Search over pressure for a prescribed lattice parameter c of CsKCr4As4 (C2/m)

Using UPET with PET-OMat-S, we determined which pressure brings the lattice parameter c of CsKCr4As4 (C2/m) to 6.511 Å, allowing a deviation of 0.020 Å. Runs are available at 0, 1, 2, 3 and 4 GPa and at no other settings.

Starting at 1 GPa, we obtain 6.606 Å.

Given that pressure usually shortens the lattice parameters, and that the value found so far is too high, the search continues at 3 GPa. The result there is 6.450 Å.

The last two values, joined by a straight line, point to about 2.2 GPa. Since 2 GPa is the closest available setting, it was used next and gives 6.506 Å.

With the target of 6.511 Å now matched within the tolerance, the search ends after three runs.

A full record of the runs, in the order in which they were made, is given below.

| pressure (GPa) | c (Å) |
|---|---|
| 1 | 6.606 |
| 3 | 6.450 |
| 2 | 6.506 |